To find the biaxial strain in the (001) plane that brings the Sommerfeld coefficient of Cr4Al3 (I4/mmm) to 4.50 mJ/(K²·mol of atoms) (tolerance 0.01 mJ/(K²·mol of atoms)), we ran a series of PBEsol+DMFT calculations in w2dynamics. For the geometries, we relied on an earlier relaxation with r2SCAN. DMFT describes the paramagnet at 600 K. Within this study, runs can be made at -1.6, -0.8, 0, +0.8 and +1.6 % and at no other setting.

Starting from 0 %, we obtain 4.58 mJ/(K²·mol of atoms). This is too high. Since one run does not show which direction to take, a second run was made at +1.6 %, giving 4.71 mJ/(K²·mol of atoms). The linear estimate from the last two runs is about -0.98 %. Choosing the nearest setting, -0.8 %, gives 4.50 mJ/(K²·mol of atoms). This lies within the tolerance, and the search for 4.50 mJ/(K²·mol of atoms) ended after three runs.

For completeness, the table below gives every run described above in chronological order.

```
strain (%),Sommerfeld coefficient γ (mJ/(K²·mol of atoms))
0,4.58
1.6,4.71
-0.8,4.50
```